The task is to find the pressure that brings the band gap of CS2 (Cmce) to 2.741 eV, within 0.030 eV. Each run is a PBEsol+D3 calculation in GPAW 26.7.0. The crystal structures were relaxed beforehand with HSE06+D3. Runs are available only at 0, 0.5, 1 and 2 GPa.

First run: at 0 GPa, the result is 3.414 eV. The first run used an extreme setting. Its value is too high. Only settings on one side remain. The next run uses 1 GPa. It gives 2.998 eV. Draw a straight line through the last two results. It meets the target near 1.62 GPa. We run the nearest setting, 2 GPa, and get 2.739 eV. The result is close enough to 2.741 eV. The search is complete after three runs.